# Search among crystals that contain caesium for a given effective electron mass

This entry records a search among 12 crystals that contain caesium for one with an effective electron mass of 0.38 mₑ, to within 0.07 mₑ. Candidates are calculated one after another using mBJ in VASP 6.6.1. The crystal structures were relaxed beforehand with PBEsol.

The candidates and their band gap, as obtained in earlier calculations, are as follows.

| candidate | structure | band gap (eV) |
|---|---|---|
| CsAgF2 | P4/mmm | 4.1 |
| CsRbSn2I6 | P4/mmm | 0.5 |
| CsKAg2O2 | Immm | 2.6 |
| CsNaI2O8 | R-3m | 5.0 |
| Cs2S | Pnma | 3.8 |
| Cs2HgSnTe4 | I-42m | 1.1 |
| CsRbSnI6 | F-43m | 0.6 |
| Cs4SnS4 | P-43m | 3.4 |
| CsCdAs3O6 | R3 | 4.1 |
| CsRbPtI6 | F-43m | 0.9 |
| Cs3LiGe4 | Pnma | 1.4 |
| Cs2PdF6 | Fm-3m | 3.9 |

Earlier results for crystals that contain caesium show that those with a larger band gap mostly have a larger effective electron mass. This trend guides the choice of candidates here. The search began with CsAgF2. Its effective electron mass came out as 0.62 mₑ. Too high. Following the rule of thumb, Cs2PdF6 was chosen next for its smaller band gap of 3.9 eV, and it gave 7.37 mₑ. The result for Cs2PdF6 moved away from the target, contrary to the rule of thumb. The band gap is evidently not the sole factor. The search continues. As the value is too high, the search moved to a smaller band gap, choosing CsRbSn2I6 (0.5 eV). The calculation gave 0.10 mₑ. A linear estimate from the last two results placed the target at a band gap of about 0.6 eV. The nearest candidate left was CsRbSnI6 (0.6 eV), which gave 0.25 mₑ. As the value is too low, the search moved to a larger band gap, choosing CsRbPtI6 (0.9 eV). The calculation gave 0.42 mₑ. The result matches the target of 0.38 mₑ, so this is the crystal that was looked for. The search took five runs.